Question: at which pressure does the density of YAl4BN6 (P3m1) reach 3.895 g/cm³, within 0.010 g/cm³? Calculations with PBE in Quantum ESPRESSO 7.5 are used to answer it. Only the following settings can be checked: 0, 3, 6 and 12 GPa.

The first run, at 0 GPa, gives 3.657 g/cm³. So far the value is too low, and pressure raises the density. On that basis 6 GPa is next. Outcome: 3.778 g/cm³. From the last two points, a linear estimate places the target at about 11.8 GPa. The run at 12 GPa, the closest setting, returns 3.889 g/cm³. This lies within tolerance of the target of 3.895 g/cm³, and the search ends after three runs.